This record follows a search for the share of As replaced by Sb that brings the lattice parameter a of In4As3P (P-43m) to 6.12 Å, within 0.02 Å. All runs used PBE in GPAW. Results can be looked up for the settings 0, 33.3, 66.7 and 100 %, but not for any intermediate setting.

A first calculation at 100 % yields 6.44 Å.

The first run was made at an extreme setting, and the result was above the target. Only one side of the range is left to try. With 33.3 % the value is 6.23 Å.

The last step went the right way but not far enough, so the next run is at 0 %, further on. It gives 6.12 Å.

The result lies within the tolerance, and no further runs are needed.